# Selection from crystals of four elements by effective hole mass

To identify which of 12 crystals of four elements has an effective hole mass of 0.481 mₑ, within 0.040 mₑ, candidates are calculated singly with rVV10 in VASP. All structures were relaxed with r2SCAN before these calculations.

Previously calculated values of minimum direct gap are as follows.

| candidate | minimum direct gap (eV) |
|---|---|
| CdPbSeS (P3m1) | 0.77 |
| Zn3CdSe2S2 (R3m) | 1.03 |
| Mg2ZnCdS4 (Cm) | 1.93 |
| LuScAl2Se6 (P2_1/c) | 0.65 |
| CaTi2PbO6 (P4mm) | 2.82 |
| Na2AgSbBr6 (Fm-3m) | 1.90 |
| K2AgSbBr6 (Fm-3m) | 1.90 |
| Mg2ZnCdTe4 (Cm) | 1.12 |
| Sc2AlGaO6 (P-6m2) | 3.33 |
| Mg2ZnCdSe4 (Cm) | 1.22 |
| LuScAl2O6 (P2_1/c) | 3.01 |
| LuScAl2S6 (P2_1/c) | 1.14 |

Earlier results for crystals of four elements show that a larger minimum direct gap mostly comes with a larger effective hole mass. This trend guides the choice of candidates.

The calculation for K2AgSbBr6, chosen first, gives an effective hole mass of 0.330 mₑ.

Since the value falls short of the target, a crystal with a larger minimum direct gap is chosen next. This is Mg2ZnCdS4, at 1.93 eV, which gives 0.459 mₑ.

The result agrees with the target of 0.481 mₑ within the tolerance. The search ends with this crystal.